## Selecting from crystals that contain zinc by band gap

The task is to find, among 11 crystals that contain zinc, a crystal whose band gap is 2.02 eV, within 0.09 eV. Each candidate is calculated in turn with HSE06@PBE as implemented in GPAW. Relaxation of the crystal structures had been carried out earlier, with rev-vdW-DF2.

Each candidate's mean atomic mass is available beforehand and is shown below.

\begin{tabular}{lrr}
\hline
candidate & structure & mean atomic mass (u) \\
\hline
ZnSn7O8 & Cm & 64.02 \\
Zn3CS & R32 & 48.04 \\
ZnPb3O4 & Cm & 93.87 \\
ZnCdBr4 & P2/m & 82.90 \\
ZnSn7Se8 & Cm & 95.51 \\
ZnSn7S8 & Cm & 72.05 \\
ZnGeO2 & Cm & 42.50 \\
ZnO & P4\_2/mnm & 40.69 \\
Zn3SeC & R32 & 57.42 \\
ZnCdGe2O4 & Cm & 48.38 \\
ZnSnTe2 & R3m & 109.82 \\
\hline
\end{tabular}

In crystals that contain zinc, as earlier results show, those with a higher mean atomic mass mostly have a smaller band gap. The search is directed accordingly.

The first candidate is ZnSn7Se8, with a band gap of 0.56 eV. Since the result is too low, the next candidate should have a lower mean atomic mass. We choose ZnSn7O8, with 64.02 u, and obtain 1.18 eV. With the result below the target, we continue with ZnGeO2, whose mean atomic mass is lower at 42.50 u. It gives 2.93 eV. A linear estimate from the last two results places the target near a mean atomic mass of 53.69 u. The closest remaining candidate is Zn3SeC (57.42 u), which yields 1.81 eV. The last two results define a straight line that reaches the target at a mean atomic mass of about 54.62 u. The nearest candidate still available is ZnCdGe2O4, with 48.38 u, and its result is 2.04 eV. With this result, the crystal sought has been found, after five runs in total.